Among 10 crystals of space group R3c, one with a formation energy of -3.1726 eV/atom, to within 0.1000 eV/atom, is sought. Each candidate is calculated in turn with r2SCAN in VASP. Earlier calculations provide the mean nearest-neighbour distance of all candidates. They are listed here.

| candidate | mean nearest-neighbour distance (Å) |
|---|---|
| LiBiO3 | 2.026 |
| Au3PS3 | 2.230 |
| LiNbS3 | 2.347 |
| ScGaO3 | 1.964 |
| K3SbSe4 | 2.792 |
| ZrNiO3 | 2.042 |
| Ag3PO3 | 1.930 |
| TiAlO3 | 1.897 |
| TiFeO3 | 1.928 |
| Au3AsSe3 | 2.440 |

Earlier data on crystals of space group R3c show that the formation energy is mostly higher where the mean nearest-neighbour distance is larger. This holds for crystals of space group R3c and directs the search.

1. For LiNbS3, the first candidate, the formation energy comes out as -1.1200 eV/atom.
2. The result exceeds the target. TiAlO3, whose mean nearest-neighbour distance is smaller at 1.897 Å, follows and gives -3.1627 eV/atom.

This crystal meets the target of -3.1726 eV/atom, so the search stops here.